Finding the strain along [11-20] under uniaxial stress that gives LiNbS2 (P6_3/mmc) the right volume per atom

This search looks for the strain along [11-20] under uniaxial stress that brings the volume per atom of LiNbS2 (P6_3/mmc) to 15.10 Å³, to within 0.02 Å³, using PBEsol in VASP. Because runs can only be performed at -3.6, -2.4, -1.2 and 0 %, the question comes down to choosing among these settings.

The first run, at 0 %, gives 15.35 Å³. So far the result is too high. Physics offers a guide here: stretching a crystal usually gives it more volume. Following that hint, the next run uses -1.2 % and yields 15.25 Å³. That moved in the right direction without quite getting there, and a run further on at -2.4 % gives 15.14 Å³. Heading the right way but not yet far enough, the search pushes on to -3.6 %, where the result is 15.04 Å³. The search closes without a match. The target of 15.10 Å³ lies between the results for -3.6 % and -2.4 %, two adjacent settings, but both miss by more than the tolerance allows. Of the pair, -2.4 % comes nearest with 15.14 Å³. Interpolating linearly between them puts the target at about -2.9 %.